NbSiAs (P4/nmm): adjusting pressure to reach a chosen volume per atom

We look for the pressure that gives NbSiAs (P4/nmm) a volume per atom of 15.313 Å³, to within 0.030 Å³, using PBEsol in the unnamed code. We can run the calculations only at 0, 2, 4 and 6 GPa.

We start at 4 GPa and get 15.491 Å³.

The value so far is too high. Since pressure lowers the volume per atom, the next run moves to 6 GPa, which gives 15.327 Å³.

This meets the target of 15.313 Å³, so no further runs are needed.